I want the pressure at which the volume per atom of CoPtO2 (R-3m) reaches 10.117 Å³, within 0.030 Å³. I calculate it with r2SCAN in GPAW 26.7.0. My choice is limited to 0, 5, 10 and 15 GPa.

I begin with 0 GPa and get 10.293 Å³.

Current result: too high. Because pressure lowers the volume per atom, the next setting is 10 GPa. It gives 9.925 Å³.

A linear estimate gives about 4.8 GPa. I take 5 GPa, the nearest setting, and get 10.099 Å³.

This result is within the tolerance, so no further runs are needed.